We look for the share of Sb replaced by Ge that gives GaBSb2 (R3m) a lattice parameter a of 4.002 Å, within 0.007 Å, using PBE calculations in VASP 6.6.1. The available runs cover 0, 7.14, 12.5 and 25 % and nothing in between.

The search opens at 12.5 %, where the result is 3.971 Å. The result lies below the target, and one run cannot tell whether to raise or lower the setting. A second run at 25 % probes this and gives 3.907 Å. A linear estimate from the last two results points to about 6.4 %. We run the nearest available setting, 7.14 %, and get 4.001 Å. This lies close enough to the target to end the search.